### Selecting from films with (010) faces by electron affinity

The question is which of 9 films with (010) faces has an electron affinity of 4.24 eV to within 0.05 eV. The electron affinity is obtained candidate by candidate from PBEsol calculations in Quantum ESPRESSO.

Earlier calculations provide the band gap for each of the candidates, which we collect in the table below.

```
candidate           crystal structure    film  band gap (eV)
AlGaAsP(010)                   Pmc2_1  20.4 Å          0.936
La2MgTiO6(010)                 P2_1/c  11.1 Å          2.949
ZrTiO4(010)                      P2/c  11.0 Å          2.776
MgZnCd2S4(010)                     Cm   4.0 Å          2.760
InTe(010)                        C2/m   4.4 Å          0.752
Al3GaIn2As3P3(010)                 Cm   6.1 Å          0.415
HfO2(010)                      Pca2_1  15.0 Å          3.688
AlH3(010)                        Pnnm   3.7 Å          3.071
Pt2Se3S(010)                       Cm   3.7 Å          0.771
```

Within films with (010) faces, those with a larger band gap have in earlier results mostly shown a smaller electron affinity, so the band gap serves as a guide when choosing among the candidates.

The search starts with La2MgTiO6(010), for which the result is 2.84 eV. The result is too low, so we pick Al3GaIn2As3P3(010), which has a smaller band gap of 0.415 eV. Its calculation gives 4.82 eV. A straight line through the last two results puts the target at a band gap of about 1.157 eV. Of the candidates left, AlGaAsP(010) comes nearest with 0.936 eV, and it gives 4.22 eV. This crystal satisfies the target of 4.24 eV, which ends the search.